This section identifies which of 9 films with (10-10) faces has a surface energy of 2.60 J/m², within 0.09 J/m². We calculated candidates one by one with PBE in Quantum ESPRESSO 7.5. Earlier calculations give the mean nearest-neighbour distance of every candidate. These values are listed below.

```json
[
  {"candidate": "Ru(10-10)", "crystal structure": "hcp", "film": "18.8 Å", "mean nearest-neighbour distance (Å)": 2.65},
  {"candidate": "ZrTi2N3(10-10)", "crystal structure": "P-3m1", "film": "5.4 Å", "mean nearest-neighbour distance (Å)": 1.96},
  {"candidate": "AlP(10-10)", "crystal structure": "wurtzite", "film": "6.7 Å", "mean nearest-neighbour distance (Å)": 2.32},
  {"candidate": "Al2Si(10-10)", "crystal structure": "CdI2 type", "film": "22.2 Å", "mean nearest-neighbour distance (Å)": 2.71},
  {"candidate": "Ta2NbN3(10-10)", "crystal structure": "P-62c", "film": "9.1 Å", "mean nearest-neighbour distance (Å)": 2.03},
  {"candidate": "TiAl(10-10)", "crystal structure": "P-3m1", "film": "5.1 Å", "mean nearest-neighbour distance (Å)": 2.71},
  {"candidate": "CuPt(10-10)", "crystal structure": "R-3m", "film": "3.9 Å", "mean nearest-neighbour distance (Å)": 2.56},
  {"candidate": "Pb3Te2S(10-10)", "crystal structure": "P-3m1", "film": "11.7 Å", "mean nearest-neighbour distance (Å)": 3.00},
  {"candidate": "ZrRe2(10-10)", "crystal structure": "P6_3/mmc", "film": "4.6 Å", "mean nearest-neighbour distance (Å)": 2.65}
]
```

For films with (10-10) faces, earlier results show that the surface energy is mostly lower where the mean nearest-neighbour distance is larger. The search made use of this.

We began with TiAl(10-10), which gives 1.44 J/m².

To raise the result, we chose AlP(10-10), whose mean nearest-neighbour distance is smaller (2.32 Å). This gives 0.77 J/m².

The result for AlP(10-10) moved away from the target, against the rule of thumb. The mean nearest-neighbour distance is not all that counts. To raise the result, we chose ZrTi2N3(10-10), whose mean nearest-neighbour distance is smaller (1.96 Å). This gives 2.56 J/m².

This crystal meets the target of 2.60 J/m², and the search ends.